Here the target is a volume per atom of 26.24 Å³ for Zn2CdHgSe4 (Pmm2), within 0.10 Å³, and the quantity we vary is the share of Zn replaced by Mg. Calculations are done with PET-MAD-S 1.6 in UPET 0.3.1. Keep in mind that calculations are available only at 0, 25, 50, 75 and 100 %, so the answer has to be one of these settings.

The calculation at 100 % comes out at 27.74 Å³. Result of the first run, at an extreme setting: too high. Settings on one side are therefore excluded, and 75 % is run next. It gives 27.25 Å³. From the last two runs, a linear estimate gives roughly 23 %. The closest available choice is 25 %, where we find 26.29 Å³. This is within the tolerance, so the search stops here.